Using VASP with PBEsol, we search for the biaxial strain in its plane at which the minimum direct gap of WMoO6 (single layer) comes to 2.29 eV within 0.03 eV. We can run calculations at -2, -1, 0, +1 and +2 %, and at no other settings.

The search begins at 0 %, with a result of 2.12 eV.

That falls short of the target, but with one point we cannot say which way to move. A run at +1 % gives 2.27 eV.

This is close enough to the target of 2.29 eV, within the tolerance, and the search ends after two runs.